Which of these 12 crystals that contain boron has a c-axis lattice thermal conductivity at 300 K of 44.3 W/(m K), give or take 4.0 W/(m K)? We work through them one by one with PET-OMat-S runs in UPET. Earlier calculations give the Debye temperature for all candidates, collected in this table.

```
candidate,structure,elastic Debye temperature (K)
LiPbBO4,I-4,354.0
AlBO3,R-3c,983.5
GaBO3,R-3c,716.9
B5SbAs3P,R3m,631.7
Ga3B2P5,R3m,527.1
InBN2,I-42d,655.6
BPO4,I-4,739.0
B3PN2,I-4m2,1316.6
AlBAsN,R3m,682.5
AlBP2,R3m,676.7
BP,wurtzite,1050.2
LuBO3,R-3c,466.0
```

In earlier results for crystals that contain boron, those with a higher Debye temperature mostly showed a higher c-axis lattice thermal conductivity at 300 K. So we lean on the Debye temperature when choosing.

The first run is LuBO3, giving 8.9 W/(m K). Below target. Next is Ga3B2P5, with a higher Debye temperature (527.1 K). Result: 20.3 W/(m K). Going by a linear estimate, the target sits at a Debye temperature of about 655.7 K. We ran InBN2 (655.6 K), the closest left, and got 15.7 W/(m K). Not what the rule of thumb predicted: InBN2 is further off. Debye temperature isn't everything here. On to the next. As the result was too low, BPO4 followed, with a higher Debye temperature of 739.0 K. It gave 42.4 W/(m K). That settles it: this is the crystal we were looking for.